We search 16 crystals of two elements for one with a volume per atom of 10.1 Å³, within 0.7 Å³, and calculate each candidate in turn with PW91 in Quantum ESPRESSO. The following table gives the mean atomic mass, known in advance, for each candidate.

```
candidate    structure  mean atomic mass (u)
CuSn         NiAs type                  91.1
ScAs         rock salt                  59.9
TaN          rock salt                  97.5
VAl3            I4/mmm                  33.0
ZnO           wurtzite                  40.7
BAs        zinc blende                  42.9
LaIn3       Cu3Au type                 120.8
CuPt3             Pmmm                 162.2
SrTl         CsCl type                 146.0
BaSi2           P6/mmm                  64.5
Sb2O3            P-3m1                  58.3
TiO2          P4_2/nmc                  26.6
TaW               R-3m                 182.4
HfO2          P4_2/nmc                  70.2
SnO2          P4_2/nmc                  50.2
NbN        zinc blende                  53.5
```

We choose candidates using a trend from earlier results for crystals of two elements: where the mean atomic mass is higher, the volume per atom is mostly larger.

The first candidate is VAl3, and its volume per atom comes out as 14.7 Å³. We need a lower result, so we take TiO2, with a lower mean atomic mass of 26.6 u. The calculation gives 10.2 Å³. This crystal meets the target of 10.1 Å³, so the search ends after two runs.